## Finding the share of As replaced by P that gives Ga7Sb3As4 (R3) a wanted density

We want the density of Ga7Sb3As4 (R3) to be 5.463 g/cm³, within 0.020 g/cm³, and vary the share of As replaced by P to get there. The calculations use PET-OMAD-S in UPET. Only the following settings can be run: 0, 25, 50, 75 and 100 %.

We start at 100 % and obtain 4.989 g/cm³. Next run: 75 %, which gives 5.119 g/cm³. It was chosen because the first run used a setting at one end of the range and gave too low a value, so all remaining candidates lie on one side. Drawing a straight line through the last two points puts the target near 9 %. We run at 0 %, the closest setting, and get 5.465 g/cm³. That is close enough to the target 5.463 g/cm³, and the search ends after three runs.